An in-plane stress of 1.998 GPa, within 0.400 GPa, was sought for Ti8Al4CN3 (P-3m1) by varying the biaxial strain in the (0001) plane. All runs were performed with CHGNet 0.3.0 in the chgnet package. Calculations can be performed only at the following settings: -2, -1, +1 and +2 %.

At -2 %, the first calculation yielded -4.811 GPa.

Because more stretching needs more tensile stress, a value that is too low indicates on which side the next setting should lie. Accordingly, +1 % was tried, with a result of 1.734 GPa. The value agrees with the target of 1.998 GPa within the tolerance, and the search was therefore stopped after two runs.